We calculate the effective hole mass of 10 crystals of space group R3m one by one with PBEsol in ABINIT 10.8.3 until one reaches 0.46 mₑ within 0.03 mₑ. The following table collects the band gap of the candidates from earlier calculations.

| candidate | band gap (eV) |
|---|---|
| Si3GeSn2N8 | 1.44 |
| InGaZnO4 | 1.15 |
| InBSbP | 0.39 |
| B5SbAs4 | 0.58 |
| Al3InSb3As | 0.51 |
| Ga2CS | 0.77 |
| AlB4N5 | 2.58 |
| ZrSi3GeSnN8 | 0.99 |
| TiSnPb2O6 | 2.64 |
| CdZnS2 | 1.25 |

The choice follows a trend from earlier results for crystals of space group R3m: where the band gap is larger, the effective hole mass is mostly larger. The search begins with Ga2CS. Its effective hole mass is 0.27 mₑ. Too low. We therefore turn to InGaZnO4, whose band gap is larger at 1.15 eV, and obtain 1.01 mₑ. The linear estimate through the last two points is a band gap of 0.87 eV. The nearest candidate still open is ZrSi3GeSnN8, with 0.99 eV. The result is 0.53 mₑ. After three runs, the search stops here. The results point to a band gap between 0.77 eV and 0.99 eV for the wanted crystal, yet no untried candidate lies in that interval. The nearest value comes from ZrSi3GeSnN8, with 0.53 mₑ.